Among 11 crystals that contain nitrogen, a crystal is sought whose density is 15.65 g/cm³, to within 0.50 g/cm³. For this purpose the density is calculated candidate by candidate with PBE+D3(BJ) using the unnamed plane-wave code.

The mean atomic mass of each candidate is already known and is listed in the table below.

\begin{tabular}{lrr}
\hline
candidate & structure & mean atomic mass (u) \\
\hline
ZrN2 & CdI2 type & 39.75 \\
CaIrN2 & R-3m & 65.08 \\
H3C2N & Cmc2\_1 & 6.84 \\
BN & wurtzite & 12.41 \\
Ta2N & CdI2 type & 125.30 \\
CdH4C4N2Cl2 & P-1 & 20.26 \\
HfN & rock salt & 96.25 \\
PH12C6SN3 & R3m & 8.23 \\
GaN & P4/nmm & 41.87 \\
HfN & NiAs type & 96.25 \\
BN & R3m & 12.41 \\
\hline
\end{tabular}

The choice is guided by a trend seen in earlier results for crystals that contain nitrogen: among them, a higher mean atomic mass mostly goes with a higher density.

A value of 3.50 g/cm³ results for BN (wurtzite), the first candidate.

Since the value falls short of the target, a candidate with a higher mean atomic mass is chosen, namely HfN (NiAs type) (96.25 u). The calculation yields 13.85 g/cm³.

The value is too low. The next candidate is therefore Ta2N, whose mean atomic mass is higher, at 125.30 u, and for which 15.71 g/cm³ is obtained.

This crystal meets the target of 15.65 g/cm³ within the tolerance and is thus the one that was sought. The search required three runs.